### Picking one of the crystals that contain gallium by its elastic constant C13

The task is to find which of 16 crystals that contain gallium reaches an elastic constant C13 of 37.33 GPa ±4.00 GPa. Candidates are run one by one with PET-MAD-S 1.6+D3(BJ) in UPET. Earlier calculations give the volume per atom of each candidate:

| candidate | structure | volume per atom (Å³) |
|---|---|---|
| Ga6InAs7 | R3m | 23.239 |
| ScGaInN3 | P3m1 | 10.922 |
| Ga7InSb8 | P3m1 | 29.152 |
| AlGa4As5 | R3m | 22.470 |
| GaInTeSe | P-6m2 | 29.732 |
| Ga2InSb3 | P3m1 | 30.398 |
| GaP | wurtzite | 19.939 |
| Al2GaBN4 | I-42m | 9.242 |
| GaAgTeS | R3m | 25.934 |
| Ga4Te2SeS | P3m1 | 26.469 |
| GaAlP2 | P3m1 | 20.142 |
| AlGaSbAs | R3m | 25.429 |
| GaIn4N5 | R3m | 14.610 |
| GaIn7TeSe7 | P3m1 | 29.338 |
| GaInAg2S4 | I-4 | 22.633 |
| NaGaTeS | R3m | 28.912 |

Earlier results for crystals that contain gallium show that a larger volume per atom mostly goes with a lower elastic constant C13, which guides the choice here. Ga2InSb3 goes first and gives an elastic constant C13 of 23.84 GPa. Too low. A smaller volume per atom should help, so the next candidate is Ga7InSb8, with a volume per atom of 29.152 Å³. It gives 22.61 GPa. The result of Ga7InSb8 moved away from the target, so the volume per atom is only part of the picture. As the value fell short of the target, Ga4Te2SeS, whose volume per atom is smaller at 26.469 Å³, was calculated next and gave 10.26 GPa. That went against the rule of thumb: Ga4Te2SeS is further from the target, so more than the volume per atom matters. As the value fell short of the target, AlGa4As5, whose volume per atom is smaller at 22.470 Å³, was calculated next and gave 31.34 GPa. A straight line through the last two results puts the target at a volume per atom of about 21.334 Å³. Closest among those left is GaAlP2 (20.142 Å³), which gives 36.84 GPa. That is the one, so no further candidates need to be checked.